### Pressure required for a given lattice parameter a in TiPt (CsCl type)

At which pressure does the lattice parameter a of TiPt (CsCl type) reach 3.14 Å, within 0.01 Å? This is determined by calculations with PBEsol in Quantum ESPRESSO 7.5. The available settings are limited to 0, 3, 6 and 9 GPa.

Run 1, at 9 GPa: 3.10 Å. The value so far is too low. Since pressure usually shortens the lattice parameters, the next setting was taken on the side this indicates: 3 GPa, which gave 3.12 Å. Right direction, too short a step. A run further on, at 0 GPa, gives 3.14 Å. The result lies within the tolerance of the target, so the search was ended after three runs.